The aim is to find which of 10 crystals of three elements has a Young's modulus of 91.42 GPa to within 7.00 GPa. Candidates are taken one at a time and calculated with PBE in VASP 6.6.1. The table below gives the mean nearest-neighbour distance for each candidate, taken from earlier calculations.

```
candidate	mean nearest-neighbour distance (Å)
KNa3Cl4 (Pm-3m)	2.955
Zn4HgTe5 (Imm2)	2.693
Pd2TeSe (P-6m2)	2.741
Ga2InSb3 (P6_3mc)	2.727
Mg5ZnSe6 (Cmmm)	2.726
SrCa2F6 (I4/mmm)	2.422
Cd2AsI (P3m1)	2.714
CsSe2O6 (Fd-3m)	2.024
Mg3ZnO4 (Cmmm)	2.122
PbTiO3 (P4mm)	1.993
```

In crystals of three elements, as earlier results show, the Young's modulus mostly decreases as the mean nearest-neighbour distance becomes larger. This served as our guide in the search.

First we calculate Mg3ZnO4 and obtain 244.48 GPa. The result is above the target. We therefore pick Pd2TeSe, whose mean nearest-neighbour distance is larger at 2.741 Å, and obtain 33.01 GPa. Since the value is too low, the next choice is SrCa2F6, with a smaller mean nearest-neighbour distance of 2.422 Å. Its result is 90.18 GPa. That is within tolerance: SrCa2F6 gives 90.18 GPa, against a target of 91.42 GPa.